### How the change in volume per atom of Si3C (R3m) depends on pressure: status of the search

The question for Si3C (R3m) is at which pressure its change in volume per atom reaches −15.31 %, within 0.70 %. I am answering it with PET-OMat-S calculations in UPET 0.3.1. Runs are possible only at 5, 10, 15 and 20 GPa, so the answer has to come from these settings.

My first calculation was at 20 GPa. The result is −17.47 %. First run: extreme setting, value too low. Remaining settings lie on one side. Run at 15 GPa gives −13.83 %. The search stops here without success. Between the neighbouring settings 15 GPa and 20 GPa, the result passes the target of −15.31 %, but neither of them comes within the tolerance. Of the two, 15 GPa is closer, giving −13.83 %. Linear interpolation between their results puts the target at about 17.0 GPa.